The target here is a density of 6.469 g/cm³ for Ba2YCu3O8 (P4/mmm), accepted within 0.020 g/cm³. Runs at different values of the pressure are calculated with MACE-MPA-0 in MACE until one meets it. The set of settings for which runs can be carried out is fixed to 0, 2, 4 and 8 GPa.

Starting at 0 GPa, the calculation returns 6.275 g/cm³. The current result is too low. Since pressure raises the density, the next setting is chosen on the side that corrects this, which is 2 GPa. It gives 6.375 g/cm³. The last two results define a straight line that reaches the target at about 3.9 GPa. Since the closest setting available is 4 GPa, the next run uses it and gives 6.469 g/cm³. That is close enough to the target of 6.469 g/cm³, and the search stops after three runs.